At which biaxial strain in the (0001) plane does the minimum direct gap of YSc2InN4 (R3m) reach 1.558 eV, within 0.008 eV? Calculations with PBE in CP2K answer this. Calculations can only be carried out at the following settings: -0.75, 0, +0.75 and +1.5 %.

Starting at +0.75 %, we obtain 1.611 eV.

The value lies above the target, but from one run we cannot tell which way to move. A run at 0 % gives 1.558 eV.

This is within the tolerance of the target, so the search ends here.